Using PBEsol in GPAW 26.7.0, we will calculate the work function of 14 films with (100) faces that contain strontium one by one until we find one at 2.34 eV, allowing a deviation of 0.07 eV. Here is the mean nearest-neighbour distance of every candidate, taken from earlier calculations:

| candidate | crystal structure | film | mean nearest-neighbour distance (Å) |
|---|---|---|---|
| Sr2Ca2SiGe(100) | Pmn2_1 | 4.9 Å | 2.933 |
| Ba4Sr(100) | I4/m | 10.8 Å | 4.140 |
| SrAg2As2(100) | P4/nmm | 8.8 Å | 2.737 |
| Sr4BiSb(100) | I4mm | 7.5 Å | 3.374 |
| BaSrSi4(100) | I-4m2 | 6.7 Å | 2.622 |
| SrRu2As2(100) | I4/mmm | 6.3 Å | 2.560 |
| SrPd2P2(100) | I4/mmm | 6.3 Å | 2.478 |
| SrSnP(100) | P4/nmm | 6.5 Å | 2.621 |
| SrGa4(100) | I4/mmm | 8.8 Å | 2.755 |
| SrPd2Ge2(100) | I4/mmm | 4.4 Å | 2.566 |
| SrAl4(100) | I4/mmm | 11.0 Å | 2.784 |
| SrScSi4(100) | I-4m2 | 8.4 Å | 2.521 |
| SrSi2(100) | I4_1/amd | 8.8 Å | 2.586 |
| SrCu2O3(100) | Pmmn | 3.9 Å | 1.942 |

What do earlier results for films with (100) faces that contain strontium tell us? Mostly, a larger mean nearest-neighbour distance goes together with a smaller work function, and we will let this guide the choice.

To start, we calculate SrScSi4(100) and obtain 3.41 eV. That is too high, so next is a crystal with a larger mean nearest-neighbour distance: Sr4BiSb(100), at 3.374 Å. It gives 2.71 eV. The value lies above the target. A crystal with a larger mean nearest-neighbour distance is therefore next: Ba4Sr(100), whose mean nearest-neighbour distance is 4.140 Å. It gives 2.36 eV. This crystal matches the target, which ends the search after three runs.